At which biaxial strain in the (111) plane does the strain normal to the plane of MnNi2Sn (Heusler) equal -0.6 %, within 0.1 %? Calculations with LDA in VASP settle it. The search is limited to -1.6, -0.8, +0.8 and +1.6 %. Runs cannot be made at any other setting.

The search starts at -0.8 %. The result is 0.6 %. So far the result is too high. Since a crystal that is stretched in a plane usually gets thinner across it, the search moves to +1.6 %. That run gives -1.1 %.

The last two runs suggest, on a straight line, a setting of about +0.89 %. The nearest available one is +0.8 %. At +0.8 %, the value is -0.6 %. This run at +0.8 % gives -0.6 %. That is close enough to -0.6 %. The search ends here.